# Target density for GaP (zinc blende): search over the share of P replaced by N

This page records a search for the share of P replaced by N that gives GaP (zinc blende) a density of 4.55 g/cm³, within 0.10 g/cm³. All runs were made with PBEsol in VASP 6.6.1. Runs can be performed at the following settings only: 0, 25, 50, 75 and 100 %.

First, 0 % is tried. This gives 4.16 g/cm³. Too low a value was returned by the first run, made at an extreme setting. This left settings on a single side, of which 25 % was taken next. It gave 4.55 g/cm³. This result is accepted, as it falls within the tolerance of the target. The search required two runs.